Crystals of space group Pmmm that contain platinum screened by density of states near the Fermi level

The task is to find, among 9 crystals of space group Pmmm that contain platinum, one with a density of states near the Fermi level of 0.72 states/eV per atom, within 0.03 states/eV per atom. Candidates are calculated one after another with PBEsol in VASP 6.6.1. Before these calculations, all structures were relaxed with a different method, PBE. Each candidate is listed with its mean atomic mass, which is known beforehand.

```
candidate,mean atomic mass (u)
CoAgPdPt,117.1
MnCoPdPt,103.8
CoNiPdPt,104.8
CoNiPt2,126.9
MnFePd5Pt,104.7
TiAlCoPt,82.2
MnFeNi5Pt,74.9
CoPdPtRu,115.4
FeNiPdPt,104.0
```

Earlier results for crystals of space group Pmmm that contain platinum show that those with a higher mean atomic mass mostly have a higher density of states near the Fermi level, and we use this to guide the choice.

We start with FeNiPdPt, which gives 0.89 states/eV per atom. Because the last result is too high, the next choice is MnCoPdPt, a crystal with a lower mean atomic mass (103.8 u). It gives 1.20 states/eV per atom. Contrary to the rule of thumb, MnCoPdPt takes us away from the target. More than the mean atomic mass is at play, so the search continues. Since the result is above the target, the next candidate should have a lower mean atomic mass. We choose TiAlCoPt (82.2 u), which gives 0.74 states/eV per atom. This crystal meets the target within the tolerance, and no further candidates need to be checked.